My aim was a crystal with a minimum direct gap of 4.049 eV, within 0.100 eV, chosen from 8 crystals of space group Pna2_1. I calculated each candidate's minimum direct gap in turn with HSE06 in VASP 6.6.1. All structures were first relaxed with PBEsol, and the calculations start from those.

The mean atomic mass is already known for all candidates, as listed here:

| candidate | mean atomic mass (u) |
|---|---|
| CdTiO3 | 42 |
| AlCuO2 | 31 |
| ZnSiN2 | 30 |
| ZnGeN2 | 42 |
| LiGaO2 | 27 |
| SiO2 | 20 |
| Zn2NCl | 45 |
| CsAlSiO4 | 36 |

Among crystals of space group Pna2_1, earlier results suggest that a higher mean atomic mass mostly goes with a smaller minimum direct gap. That gave me a way to choose. The first candidate is SiO2, and its minimum direct gap comes out as 7.513 eV. That is too high, so next comes a crystal with a higher mean atomic mass: CsAlSiO4, with 36 u. It gives 6.448 eV. Since the value is too high, I chose Zn2NCl, with a mean atomic mass of 45 u, which is higher. The result is 3.519 eV. The result is below the target, so I picked CdTiO3, whose mean atomic mass is lower at 42 u. It gives 3.999 eV. So this is the crystal the search was meant to find.